For HfTiSi2O8 (Pmmm), find the biaxial strain in the (010) plane that gives a band gap of 1.810 eV, within 0.008 eV. Method r2SCAN, program GPAW. Only -4.5, -3, -1.5 and 0 % are available as settings.

Beginning at -3 %: 1.887 eV.
Too high. A second run at -1.5 % shows which way to go. It gives 1.938 eV.
A straight line through the last two results points to about -5.3 %. -4.5 % is the nearest setting and gives 1.811 eV.
This is within tolerance, and the search ends after three runs.